Determination of the strain along [001] under uniaxial stress that sets the density of W3Si5Ge (Fmm2)

Question: at which strain along [001] under uniaxial stress does the density of W3Si5Ge (Fmm2) reach 10.304 g/cm³, within 0.008 g/cm³? Calculations with MACE-MPA-0 in MACE are used to answer it. Runs are possible only at the following settings: -3, -2, -1 and 0 %.

The search starts at 0 %, which gives 10.242 g/cm³. With the result too low, the search turns to the side indicated by physics: stretching a crystal usually lowers its density. Accordingly, -2 % is run next and returns 10.355 g/cm³. A straight line through the last two runs reaches the target at about -1.1 %. The nearest available setting is -1 %, which gives 10.300 g/cm³. This meets the target of 10.304 g/cm³ within the tolerance, and the search is complete after three runs.